The question here is which of 11 crystals that contain aluminium has a transverse speed of sound of 3.481 km/s, within 0.060 km/s. The transverse speed of sound was calculated with PET-OMat-S in UPET, for one candidate at a time. Earlier calculations give the mean nearest-neighbour distance of every candidate. These values are collected in the table below.

\begin{tabular}{lr}
\hline
candidate & mean nearest-neighbour distance (Å) \\
\hline
YSc2AlN4 (I4/mmm) & 2.157 \\
Al8Co3Ni4Rh (P4/mmm) & 2.495 \\
Al6GaSb7 (I-4m2) & 2.696 \\
Al4Ni3Rh (P4/mmm) & 2.509 \\
Al2Co3Cu3 (Amm2) & 2.525 \\
AlTlAsP (Pmn2\_1) & 2.498 \\
ZrTaAlC (P-3m1) & 2.397 \\
AlIrWMo (Pmmm) & 2.649 \\
Al6NiCu2 (P-3m1) & 2.458 \\
Zn2AlAuTe4 (I-42m) & 2.677 \\
AlGaIn2Sb4 (R3m) & 2.740 \\
\hline
\end{tabular}

In earlier results for crystals that contain aluminium, the mean nearest-neighbour distance and the transverse speed of sound mostly move in opposite directions, so that a larger mean nearest-neighbour distance goes with a lower transverse speed of sound. We use this to pick candidates. The first candidate is Al6GaSb7, whose transverse speed of sound comes out as 2.579 km/s. Too low a value calls for a smaller mean nearest-neighbour distance. The next candidate is Al2Co3Cu3, at 2.525 Å, and it gives 2.729 km/s. Since the result is too low, we moved to a smaller mean nearest-neighbour distance and calculated ZrTaAlC (2.397 Å), obtaining 3.454 km/s. ZrTaAlC meets the target with 3.454 km/s, after three runs.